The aim was a work function of 4.516 eV for ZrSiTe (P4/nmm), within 0.009 eV, by varying the thickness of a film with (100) faces. Calculations used PBEsol in VASP. Only 3.7, 5.5, 7.4 and 9.2 Å are available as settings for the runs.

We started at 7.4 Å. This gives 4.491 eV.

The value falls short of the target. A second run at 5.5 Å gives 4.514 eV. This is within the tolerance, and the search ends.